The Debye temperature of AlN (zinc blende) is to be brought to 941.94 K, within 20.00 K, by a suitable choice of share of Al replaced by Sc. The calculations use LDA in CP2K. The choice is limited to 0, 25, 50, 75 and 100 %, since these are the only settings at which runs can be made.

At 25 %, the first run yields 739.36 K. The value is below the target, and a single run does not show which way to go. A second run at 50 % gives 611.19 K.

The change went the wrong way. A run at 0 %, on the other side, follows and gives 942.86 K. Since this falls within the tolerance, the search is complete after three runs.